Tuning the volume per atom of Sr2RuSnO6 (C2/m) by strain along [001] under uniaxial stress

Target: a volume per atom of 13.33 Å³ for Sr2RuSnO6 (C2/m), within 0.01 Å³. Calculations with PBE in VASP search over strain along [001] under uniaxial stress. Available settings for runs: 0, +1, +2 and +3 %, and none in between.

The first run, at 0 %, gives 13.19 Å³. The current value is too low. As stretching a crystal usually gives it more volume, the search steps to +2 % and obtains 13.29 Å³.

A linear estimate from the last two runs puts the target near +2.8 %. The closest setting, +3 %, yields 13.33 Å³. That is close enough to 13.33 Å³, within tolerance, so no further run is made.

The runs above, in sequence:

| strain (%) | volume per atom (Å³) |
|---|---|
| 0 | 13.19 |
| 2 | 13.29 |
| 3 | 13.33 |